## Finding the share of Cu replaced by Au that gives CuSn (NiAs type) a target lattice parameter a

The question addressed here is what share of Cu replaced by Au gives CuSn (NiAs type) a lattice parameter a of 4.1357 Å, to within 0.0030 Å. Each step is a calculation with LDA, carried out in VASP 6.6.1. The available settings are limited to 0, 6.25, 12.5 and 25 %.

Starting at 0 %, the value obtained is 4.0765 Å. An undershoot at the very first run, which used the outermost setting, leaves a single direction open. Moving one step in that direction, to 12.5 %, gives 4.1188 Å. The change was in the right sense but insufficient, so 25 % is tried, with a result of 4.1336 Å. As this is close enough to the target of 4.1357 Å, no further runs were needed.